Our task is to find the pressure for which the lattice parameter c of MgCd4O5 (Cm) comes to 8.54 Å, allowing a deviation of 0.01 Å. The calculations are done with PBEsol in the unnamed code. Runs were not possible at arbitrary settings. We could use 0, 2.5, 5 and 10 GPa and no others.

We begin at 0 GPa and obtain 8.60 Å. The result so far is too high. Since pressure usually shortens the lattice parameters, the next setting should lie on the side that corrects this, so we ran 2.5 GPa, which gave 8.54 Å. This meets the target within the tolerance, and the search stops here. All together, two runs were made.